Goal: find the strain along [11-20] under uniaxial stress at which LiTaO3 (R3c) has a uniaxial stress of 3.02 GPa, within 0.30 GPa. We use r2SCAN calculations in the unnamed code. Values are available at -1.5, -0.75, +0.75 and +1.5 %. Other settings have no entries.

Run 1 is at +0.75 %. The result is 1.58 GPa. The last value was too low. It is known that more stretching needs more tensile stress. The next run therefore uses +1.5 %, and the result is 3.13 GPa. This is within the tolerance. The search ends here.